Here we search 12 films with (11-20) faces for one with a surface energy of 1.345 J/m², with a tolerance of 0.080 J/m². Each step is a PET-OMat-S calculation in UPET 0.3.1 for a single candidate.

From earlier calculations, we already know the mean nearest-neighbour distance of each candidate. They are listed here.

\begin{tabular}{lrrr}
\hline
candidate & crystal structure & film & mean nearest-neighbour distance (Å) \\
\hline
TiIn(11-20) & WC type & 4.6 Å & 2.7671 \\
Zn5SeS4(11-20) & R3m & 7.7 Å & 2.3091 \\
NiCu(11-20) & R-3m & 8.6 Å & 2.4352 \\
In3SbAs2(11-20) & P3m1 & 4.4 Å & 2.6672 \\
MgZnTe2(11-20) & R3m & 6.6 Å & 2.6721 \\
MoN(11-20) & WC type & 5.7 Å & 2.0908 \\
In2Bi(11-20) & P6\_3/mmc & 5.5 Å & 3.2036 \\
Li4BrCl3(11-20) & R-3m & 3.7 Å & 2.3098 \\
MgCdTe2(11-20) & P3m1 & 6.9 Å & 2.7826 \\
LiAlO2(11-20) & R-3m & 4.2 Å & 1.8649 \\
TiSiC2(11-20) & P3m1 & 8.1 Å & 1.8862 \\
ZrMoN2(11-20) & P-6m2 & 4.4 Å & 2.0914 \\
\hline
\end{tabular}

Earlier results for films with (11-20) faces show that those with a larger mean nearest-neighbour distance mostly have a lower surface energy. We can use this to guide our choice.

The first candidate is NiCu(11-20), and its surface energy comes out as 2.136 J/m².

Too high. The next candidate should have a larger mean nearest-neighbour distance, so we take MgCdTe2(11-20), at 2.7826 Å, and get 0.236 J/m².

From a linear estimate through the last two points, the target lay near a mean nearest-neighbour distance of 2.5798 Å. The nearest candidate left was In3SbAs2(11-20), with 2.6672 Å. Its result was 0.324 J/m².

The search is now finished, and it has not found the crystal we were after. From the rule behind the search and the values computed so far, the mean nearest-neighbour distance should fall between 2.4352 Å and 2.6672 Å. Checking the remaining candidates shows that none of them is in this range. The nearest result came from NiCu(11-20), at 2.136 J/m².